A mean nearest-neighbour distance of 2.1797 Å, within 0.0020 Å, was sought for Ba2ZrTiO6 (P4/mmm) by varying the pressure. All runs were performed with PBE in VASP. Results can be obtained at 0, 2.5, 5 and 10 GPa, and at no other settings.

The search was begun at 0 GPa, where 2.1996 Å was obtained. Because pressure usually brings the atoms closer together, a value that is too high indicates on which side the next setting should lie. Accordingly, 2.5 GPa was tried, with a result of 2.1888 Å. A linear estimate from the last two runs places the target near 4.6 GPa. The run was made at 5 GPa, the closest setting available, and gave 2.1788 Å. At 5 GPa, the result of 2.1788 Å satisfies the target of 2.1797 Å, so that three runs sufficed.